The task is to determine at which strain along [110] under uniaxial stress the density of states near the Fermi level of Zn2NiPd (P4/mmm) comes to 0.389 states/eV per atom within 0.005 states/eV per atom. Each run is a PBEsol calculation in CP2K 2026.2. The crystal structures used here had been relaxed beforehand with another method, PBE. Runs are available only at -1.6, -0.8, 0, +0.8 and +1.6 %, and no intermediate settings may be used.

At 0 %, the starting point, the result is 0.426 states/eV per atom. This is too high, and a single run does not tell us which way to go, so we make a second run at +1.6 %. It gives 0.391 states/eV per atom. Since this is close enough to the target of 0.389 states/eV per atom, no further runs are needed.